### Adjusting the pressure to bring BaAl2SnO6 (R32) to a target lattice parameter a

BaAl2SnO6 (R32): which pressure gives a lattice parameter a of 5.3772 Å, to within 0.0030 Å? Calculations with PBE in VASP should answer this. The available settings are 0, 1.5, 3, 4.5 and 6 GPa. No runs are possible between or beyond them.

Starting at 0 GPa gives 5.4106 Å. 3 GPa next, because the value is too high and pressure usually shortens the lattice parameters. Result: 5.3790 Å. Inside the tolerance, so search finished. Total: two runs.